There are 10 crystals that contain tantalum to choose from. We want one with a density of states near the Fermi level of 0.64 states/eV per atom, give or take 0.01 states/eV per atom. Each candidate is calculated in turn with r2SCAN in VASP 6.6.1. Here are the candidates with their mean atomic mass, which is already known.

```json
[
  {"candidate": "Ta2WMoP4", "structure": "Pmm2", "mean atomic mass (u)": 95.70},
  {"candidate": "TaNb2N3", "structure": "I4/mmm", "mean atomic mass (u)": 68.13},
  {"candidate": "Ta2VMoC4", "structure": "C2/m", "mean atomic mass (u)": 69.60},
  {"candidate": "TiTa2W2C5", "structure": "C2/m", "mean atomic mass (u)": 83.75},
  {"candidate": "Sr2ZrTaO6", "structure": "I4/m", "mean atomic mass (u)": 54.34},
  {"candidate": "TaAlCo2", "structure": "Heusler", "mean atomic mass (u)": 81.45},
  {"candidate": "TaWSi", "structure": "Ima2", "mean atomic mass (u)": 130.96},
  {"candidate": "TaMo2", "structure": "CdI2 type", "mean atomic mass (u)": 124.28},
  {"candidate": "Ta5NbC3", "structure": "P31m", "mean atomic mass (u)": 114.85},
  {"candidate": "TaMoSi3Ge", "structure": "Amm2", "mean atomic mass (u)": 72.30}
]
```

Earlier results for crystals that contain tantalum show a pattern. Those with a higher mean atomic mass mostly have a higher density of states near the Fermi level. This guides the choice of the next candidate.

1. The search begins with TaMo2. The calculation gives 0.49 states/eV per atom.
2. Too low. TaWSi has a higher mean atomic mass, namely 130.96 u, so it comes next. It gives 0.64 states/eV per atom.

So the search has found its crystal. It took two runs.